**Finding the pressure that gives In2CuAu4Sn (Pmm2) a desired lattice parameter a**

Using VASP 6.6.1 with PBEsol, we looked for the pressure at which In2CuAu4Sn (Pmm2) attains a lattice parameter a of 3.21 Å, accepting results within 0.03 Å. Runs are available at 0, 4, 8, 12 and 16 GPa and at no other settings.

At 0 GPa, the starting point, the result is 3.39 Å. The value so far is too high. Since pressure usually shortens the lattice parameters, the next run moved to 4 GPa, which gave 3.26 Å. Since the previous step had not gone far enough, we moved further in the same direction, to 12 GPa, which gives 3.07 Å. The runs at 4 GPa and 12 GPa bracket the target. At 8 GPa, in between them, we obtain 3.13 Å. No available setting meets the tolerance. The target of 3.21 Å lies between the results for the neighbouring settings 4 GPa and 8 GPa, but neither is close enough. The nearer of the two is 4 GPa, at 3.26 Å, and a straight line between the two results reaches the target at about 5.5 GPa.